The goal is a lattice parameter c of 5.14 Å for NiSe (NiAs type), within 0.01 Å. We change the pressure and calculate the lattice parameter c with PBEsol, using SIESTA 5.4.2. The available settings are 0, 2.5, 5 and 7.5 GPa. No other values can be used.

Run 1 is at 0 GPa. We get 5.17 Å. With 2.5 GPa we get 5.14 Å. We chose this setting because the last value was too high and pressure usually shortens the lattice parameters. This is close enough to 5.14 Å. We stop after two runs.